Which of 16 crystals that contain antimony has an effective hole mass of 0.31 mₑ, within 0.03 mₑ? The effective hole mass is calculated with PBE in the unnamed plane-wave code, one candidate at a time.

Earlier calculations provide the minimum direct gap for each candidate, as listed in the table.

| candidate | structure | minimum direct gap (eV) |
|---|---|---|
| Al2Ga3SbAs4 | Imm2 | 0.4 |
| LiSbS3 | R3c | 0.6 |
| ScPb2SbO6 | P4/mmm | 2.2 |
| Al3Ga3Sb2As4 | Cm | 0.5 |
| B2SbAs | P-4m2 | 0.9 |
| Al3InSb2P2 | R3m | 0.4 |
| KLiNbSbO6 | R3 | 2.6 |
| Al2SbAs | P-4m2 | 0.7 |
| Al6SbAs3P2 | Cm | 1.3 |
| Al4SbAs2P | Cm | 1.0 |
| Al4SbAs2P | Amm2 | 0.7 |
| CsAu3SbCl | P3m1 | 0.9 |
| Au2BiSbS4 | Cc | 1.6 |
| GaAlSb2 | Pmn2_1 | 0.5 |
| Al6Sb3AsP2 | Cm | 0.4 |
| Al4SbAs2P | Pmm2 | 0.8 |

The choice follows a trend seen in earlier results for crystals that contain antimony. Those with a larger minimum direct gap mostly have a larger effective hole mass.

For Al4SbAs2P (Cm), the first candidate, the effective hole mass is 0.24 mₑ. This is too low. So a crystal with a larger minimum direct gap is next: Al6SbAs3P2, with a minimum direct gap of 1.3 eV. It gives 0.29 mₑ. This is the crystal that was looked for. The search took two runs.